The question is at which pressure the minimum direct gap of AlB7N8 (Pmm2) reaches 3.92 eV, within 0.02 eV. I answered it with calculations using HSE06@PBE in GPAW. For the structures themselves, a prior relaxation with PBE+D3(BJ) was used. Keep in mind that calculations could only be done for 0, 1, 2 and 3 GPa.

I began at 0 GPa and got 4.20 eV.

With the first run at the end of the range already too high, the search could only move one way. Running 2 GPa gave 3.93 eV. Close enough: the result is within tolerance, and two runs were needed in total.